Calculations with PBE in SIESTA are used to find which of 15 crystals that contain potassium reaches a mean nearest-neighbour distance of 2.83 Å, within 0.04 Å. We go through the candidates one by one. The mean atomic mass of every candidate is known beforehand and is shown below.

| candidate | mean atomic mass (u) |
|---|---|
| K2SeO (P-6m2) | 43.29 |
| K2ZrAlBO6 (R3m) | 27.56 |
| K2GaAuI6 (P4/mmm) | 110.63 |
| KNa2Au3Sb2 (R3m) | 114.94 |
| RbKSn2O3 (R-3m) | 58.57 |
| KInSO (Pmm2) | 50.49 |
| K2TlAuI6 (P4/mmm) | 124.09 |
| K2InAuI6 (P4/mmm) | 115.14 |
| KLaZr2O6 (P4/mmm) | 45.64 |
| KLaSn2O6 (I-42m) | 51.14 |
| KNaO (half-Heusler) | 26.03 |
| K4I2O (I4/mmm) | 60.88 |
| KLaCrO4 (I4mm) | 42.00 |
| K2CdHgCl6 (P4/mmm) | 60.39 |
| K2AuF4 (C2/m) | 50.17 |

We can make use of earlier results for crystals that contain potassium. In those, the mean atomic mass and the mean nearest-neighbour distance mostly rise together, so a higher mean atomic mass points to a larger mean nearest-neighbour distance.

The first candidate is KLaSn2O6, which gives 2.20 Å. Too low. To bring the value up, we move to a higher mean atomic mass. The next candidate is K2GaAuI6 with 110.63 u, and it gives 3.11 Å. The value is above the target. We therefore choose K4I2O, which has a lower mean atomic mass of 60.88 u, and obtain 2.91 Å. We are above the target, so the next crystal should have a lower mean atomic mass. RbKSn2O3 fits, with 58.57 u, and gives 2.39 Å. The value is below the target. We therefore choose K2CdHgCl6, which has a higher mean atomic mass of 60.39 u, and obtain 2.83 Å. The result lies within the tolerance, so we have found the crystal we wanted after five runs.